## Tuning WTe2 (Pmn2_1) to a wanted volume per atom by varying the strain along [010] under uniaxial stress

We want the strain along [010] under uniaxial stress at which WTe2 (Pmn2_1) has a volume per atom of 24.85 Å³, give or take 0.02 Å³. The runs below use PBE+D3(BJ) in VASP. You can't pick an arbitrary value here. Runs are possible only at -2, -1, 0, +1 and +2 %.

A first calculation at 0 % comes out at 24.77 Å³. At this point the result is too low. The physics helps here: stretching a crystal usually gives it more volume. So +2 % is the sensible next step, and it returns 24.90 Å³. Fitting a straight line to the last two runs suggests +1.2 %. The closest setting on offer is +1 %, and the result is 24.82 Å³. So the search finishes without a setting that works. The target 24.85 Å³ lies between the values for the adjacent settings +1 % and +2 %, and neither is within tolerance. +1 % is the nearer of the two at 24.82 Å³. Drawing a straight line between them gives an estimate of about +1.4 %.

Here is the full list of runs, in the order I ran them:

\begin{tabular}{lr}
\hline
strain (\%) & volume per atom (Å³) \\
\hline
0 & 24.77 \\
2 & 24.90 \\
1 & 24.82 \\
\hline
\end{tabular}